Out of 10 crystals that contain yttrium, I wanted one whose shear modulus came to 95.3 GPa within 3.0 GPa. I ran PET-OMat-S calculations in UPET, one candidate after another.

For each candidate, the formation energy from earlier calculations is shown in the table.

| candidate | structure | formation energy (eV/atom) |
|---|---|---|
| YOs2ReSi2 | Cmmm | -0.3793 |
| Y2Sc2AlInN6 | Cm | -1.2956 |
| YSc3In3N7 | I4mm | -0.9473 |
| YInN2 | P4/mmm | -0.7386 |
| YSc2InN4 | Pmmm | -1.3049 |
| YScAl4N6 | Cm | -1.4962 |
| YInP2 | R-3m | -0.6970 |
| YNi3 | Cu3Au type | -0.2268 |
| YIn7N8 | P4/mmm | 0.0010 |
| YZnIn | Imma | -0.3804 |

For crystals that contain yttrium, a higher formation energy had mostly gone with a lower shear modulus in earlier results. I chose candidates with that in mind.

My first pick was YOs2ReSi2, with a result of 67.4 GPa. Since the value was too low, I went for YSc3In3N7, with a lower formation energy of -0.9473 eV/atom. It came out at 108.9 GPa. Joining the last two results with a straight line gave about -0.7612 eV/atom for the formation energy needed. I picked YInN2 (-0.7386 eV/atom), the nearest one left, and got 97.9 GPa. That matched the target of 95.3 GPa within the tolerance, which made this crystal the answer.